Runs with PET-MAD-S 1.6 in UPET are used to locate the share of In replaced by Al at which the lattice parameter b of GaIn3Se4 (single layer) equals 6.8886 Å, within 0.0200 Å. The calculations can be done at 0, 33.3, 66.7, 83.3 and 100 % and at no other settings.

Initial setting 100 %. Result: 6.5306 Å. The starting setting was the end of the available range, and its value was too low. The search can move in one direction only. Next: 83.3 %, giving 6.5825 Å. The step was in the right direction but fell short. At 66.7 % the result is 6.6384 Å. Still short of the target. Next run further on, at 33.3 %: 6.7379 Å. Right direction, too short a step. Run at 0 %: 6.8774 Å. That meets the target 6.8886 Å within tolerance. Search stopped after five runs.